## Screening crystals of space group I4/mmm that contain oxygen for a required elastic constant C33

This search covers 13 crystals of space group I4/mmm that contain oxygen. The goal is an elastic constant C33 of 243.78 GPa within 6.00 GPa, and candidates are calculated one after another using MACE-MPA-0 in MACE. The table below lists the formation energy of each candidate, taken from earlier calculations.

```json
[
  {"candidate": "Bi2TeO2", "formation energy (eV/atom)": -1.0385},
  {"candidate": "Bi2SeO2", "formation energy (eV/atom)": -1.1026},
  {"candidate": "Ba3Ru2O7", "formation energy (eV/atom)": -2.0326},
  {"candidate": "ZnCd4O5", "formation energy (eV/atom)": -1.1748},
  {"candidate": "In2TeO2", "formation energy (eV/atom)": -1.0255},
  {"candidate": "K2SrSb2O7", "formation energy (eV/atom)": -1.9774},
  {"candidate": "Sr3Al2O6", "formation energy (eV/atom)": -3.0385},
  {"candidate": "TaNbAl2Pb4O12", "formation energy (eV/atom)": -2.2897},
  {"candidate": "Bi2SO2", "formation energy (eV/atom)": -1.0966},
  {"candidate": "Cd4Bi2O", "formation energy (eV/atom)": -0.2072},
  {"candidate": "Sr3Ga2O6", "formation energy (eV/atom)": -2.5469},
  {"candidate": "Ba3In2O6", "formation energy (eV/atom)": -2.2737},
  {"candidate": "Sc2CuO4", "formation energy (eV/atom)": -2.6644}
]
```

We rely on a trend seen earlier for crystals of space group I4/mmm that contain oxygen: where the formation energy is higher, the elastic constant C33 is mostly lower. This helps decide which candidate comes next.

Run 1: Bi2SeO2, giving 129.54 GPa. To bring the value up toward the target, we try a lower formation energy. Sc2CuO4, at -2.6644 eV/atom, gives 238.16 GPa. That result is within the tolerance, so this crystal is the one sought.